One at a time, 10 films that contain selenium are calculated with PBE in GPAW 26.7.0 with local orbitals until one reaches an ionisation energy of 5.6 eV, within 0.1 eV. All calculations use structures previously relaxed with PBEsol. Earlier calculations give the band gap of each candidate:

| candidate | crystal structure | film | band gap (eV) |
|---|---|---|---|
| ZnCdSe2(11-20) | P3m1 | 8.3 Å | 1.9 |
| Cd2TeSe(11-20) | P3m1 | 6.7 Å | 1.8 |
| Cu2GeSe3(100) | Imm2 | 4.0 Å | 0.6 |
| GaCuSe2(110) | I-42d | 13.8 Å | 0.9 |
| Si5Se2O8(001) | – | 9 Å, Se at the surface | 2.6 |
| Pb3TeSe2(010) | P2_1/m | 8.8 Å | 1.0 |
| PbSe(001) | rock salt | 12.2 Å | 1.0 |
| GaCuSeS(010) | Cc | 7.7 Å | 1.3 |
| NaBiSe2(11-20) | R3m | 4.9 Å | 1.4 |
| SnPbSe2(11-20) | R-3m | 4.3 Å | 1.2 |

The choice draws on earlier results for films that contain selenium: there, a larger band gap usually comes with a higher ionisation energy.

The first candidate is Si5Se2O8(001), with an ionisation energy of 6.1 eV. A smaller band gap should lower the result, so ZnCdSe2(11-20) (1.9 eV) follows and gives 5.8 eV. A straight line through the last two results puts the target at a band gap of about 1.4 eV. Of the remaining candidates, NaBiSe2(11-20) comes nearest, at 1.4 eV, and gives 5.3 eV. A linear estimate gives a band gap of about 1.7 eV for the target. Among those left, Cd2TeSe(11-20) with 1.8 eV is closest, and its value is 5.6 eV. With this result, the crystal sought is found after four runs.